## Searching crystals of space group P-6m2 that contain germanium for a wanted mean nearest-neighbour distance

Take 13 crystals of space group P-6m2 that contain germanium. We look for a mean nearest-neighbour distance of 2.4365 Å, with a tolerance of 0.0100 Å. We calculate one crystal after another with PBE in CP2K 2026.2.

One thing is known in advance: the mean atomic mass. This table gives it for each candidate.

```
candidate    mean atomic mass (u)
CdGeAs4P2                      68
ZrCo6SiGe5                     64
La2Ru6SiGe3                    94
Ge3Sn                          84
Ge3C                           57
ZrGeN2                         48
SrScGeH                        52
BaCaZn2Ge2                     76
Zr4ZnGeC2                      66
Zr4CdGeC2                      72
SiGe3                          61
Zr4HgGeC2                      83
Pt4GeSn                       162
```

We can lean on earlier results for crystals of space group P-6m2 that contain germanium. In those, the mean nearest-neighbour distance is mostly larger where the mean atomic mass is higher. So we pick candidates with that in mind.

The search begins with CdGeAs4P2. Its mean nearest-neighbour distance is 2.6477 Å. That is too high. So we want a crystal whose mean atomic mass is lower. We take ZrGeN2, with a mean atomic mass of 48 u. It gives 2.3157 Å. Use the last two results for a linear estimate. It gives a mean atomic mass near 55 u. The best match left is Ge3C, at 57 u, which gives 2.1388 Å. The rule of thumb fails for Ge3C. Its result is further from the target. The mean atomic mass is only part of the picture. We fell short. So we pick Zr4ZnGeC2, which has a higher mean atomic mass of 66 u. The result is 2.4751 Å. Draw a straight line through the last two results. It puts the target at a mean atomic mass of about 65 u. Of the crystals left, ZrCo6SiGe5 comes nearest, at 64 u. It gives 2.4311 Å. This is close enough to 2.4365 Å. So this crystal is the one we wanted.